Using PBEsol in GPAW, runs on Fe2CoAu (P4/mmm) are made at several values of biaxial strain in the (110) plane until the maximum atomic spin moment comes to 2.611 μB, within 0.005 μB. The structures used here are those obtained from a relaxation with PBE. Only the settings -4.5, -3, -1.5 and 0 % were available for the calculations.

At 0 %, the result was 2.705 μB. Because the first run was made at the extreme setting and its result was too high, the search can proceed in one direction only. The run at -1.5 % followed and gave 2.674 μB. According to a linear estimate based on the last two runs, the target lies at about -4.5 %. The nearest possible setting is -4.5 %, and it gave 2.612 μB. This result falls within the accepted tolerance around the target of 2.611 μB. No further setting was tested.